Among 9 films with (10-10) faces, we look for one with a density of states near the Fermi level of 0.46 states/eV per atom ± 0.03 states/eV per atom. Candidates are calculated one by one with PBEsol in Quantum ESPRESSO 7.5. From earlier calculations, the candidates have the following mean nearest-neighbour distances:

| candidate | crystal structure | film | mean nearest-neighbour distance (Å) |
|---|---|---|---|
| Nb2CN(10-10) | P-3m1 | 10.4 Å | 2.155 |
| Pt2Si(10-10) | P-62m | 22.5 Å | 2.403 |
| RhPb(10-10) | P6/mmm | 11.4 Å | 2.727 |
| Sc2In(10-10) | P6_3/mmc | 13.0 Å | 2.929 |
| Ta2V3Si(10-10) | P6_3/mmc | 4.2 Å | 2.451 |
| VMoN2(10-10) | P-3m1 | 9.6 Å | 2.021 |
| TiNb3Al2Ru6(10-10) | P-3m1 | 7.5 Å | 2.536 |
| Zr2CN(10-10) | R-3m | 3.8 Å | 2.134 |
| MnSb(10-10) | NiAs type | 3.4 Å | 2.642 |

Earlier results for films with (10-10) faces show that those with a larger mean nearest-neighbour distance mostly have a higher density of states near the Fermi level. This guides the choice.

The first calculation, for Sc2In(10-10), gives a density of states near the Fermi level of 1.04 states/eV per atom.

Since the value exceeds the target, we pick Ta2V3Si(10-10), with a smaller mean nearest-neighbour distance of 2.451 Å. Its result is 1.46 states/eV per atom.

The rule of thumb fails for Ta2V3Si(10-10), whose result is further from the target. Since the mean nearest-neighbour distance does not tell the whole story, the search continues. Since the value exceeds the target, we pick VMoN2(10-10), with a smaller mean nearest-neighbour distance of 2.021 Å. Its result is 0.48 states/eV per atom.

With this result, the crystal fits the target of 0.46 states/eV per atom, and no further candidates are needed. The search took three runs.